The aim is to find the strain along [010] under uniaxial stress at which the volume per atom of HfSi4GeN8 (Pm) reaches 12.255 Å³, within 0.005 Å³. Calculations with GFN1-xTB in tblite are used to answer this. At settings other than 0, +0.75, +1.5 and +2.25 %, no runs could be done.

A first run at 0 % results in 12.182 Å³. Up to this point the value was too low. It is known that stretching a crystal usually gives it more volume, so the search moved to +0.75 % and obtained 12.219 Å³. A linear estimate based on the last two runs points to about +1.48 %. We therefore run at +1.5 %, the closest available setting, and obtain 12.254 Å³. This is within the tolerance, so the search ended after three runs.

The following table gives every run from this section in the order of calculation.

| strain (%) | volume per atom (Å³) |
|---|---|
| 0 | 12.182 |
| 0.75 | 12.219 |
| 1.5 | 12.254 |